## Searching crystals that contain iron for a chosen maximum zone-centre phonon frequency without LO shift

To find a maximum zone-centre phonon frequency without LO shift of 207.65 cm⁻¹, within 20.00 cm⁻¹, among 13 crystals that contain iron, we evaluate the candidates one at a time with PET-OMat-S in UPET 0.3.1.

For each candidate, earlier calculations already provide the mean nearest-neighbour distance. The following table summarises these values.

```
candidate,structure,mean nearest-neighbour distance (Å)
Fe5Ni3Pt2,P2/m,2.520
Ca2TaFeO6,I4/m,2.066
FeCoPd2,Pmm2,2.623
FeCoNi2,Pmma,2.482
LiFeF4,Cmmm,1.959
ScFeTe3,cubic perovskite,2.771
FeCoPt2B2,Fmm2,2.256
Mn3FePt12,P4/mmm,2.763
La2TiFeO6,P4/mmm,2.094
MnFe5Co2Pt2,P4/mmm,2.498
Fe3Ni2Pt,P3m1,2.457
FeCuRh2F12,P-1,1.955
FeNi3PtIr3,P-4m2,2.578
```

The choice follows a trend from earlier results for crystals that contain iron: those with a larger mean nearest-neighbour distance mostly have a lower maximum zone-centre phonon frequency without LO shift.

For the first candidate, FeCuRh2F12, the calculation gives 577.64 cm⁻¹. That is too high, so the next candidate has a larger mean nearest-neighbour distance: FeCoNi2, at 2.482 Å. It gives 277.79 cm⁻¹. A linear estimate calls for a mean nearest-neighbour distance of about 2.605 Å. The nearest candidate still untried is FeCoPd2, at 2.623 Å, and its result is 228.71 cm⁻¹. The last two results, joined by a straight line, reach the target at a mean nearest-neighbour distance of about 2.684 Å. Next comes Mn3FePt12, the closest left at 2.763 Å, which gives 201.97 cm⁻¹. This crystal is the one the search looks for, so the search ends.